The question is this. At which strain along [001] under uniaxial stress does the volume per atom of SiGeSb2O (Cc) reach 23.95 Å³, within 0.07 Å³? We answer it with calculations using PBEsol in VASP 6.6.1. The available settings are limited to -2, -1, 0, +1 and +2 %. Other settings cannot be computed.

A first calculation at -2 % gives 22.84 Å³. Here the result is too low. Since stretching a crystal usually gives it more volume, we can tell where to look rather than guess. The next run uses -1 %, and it yields 23.21 Å³.

A straight line through the last two runs reaches the target at about +1.0 %. The nearest available setting is +1 %, which gives 23.98 Å³. We are now within the tolerance, and the search is complete.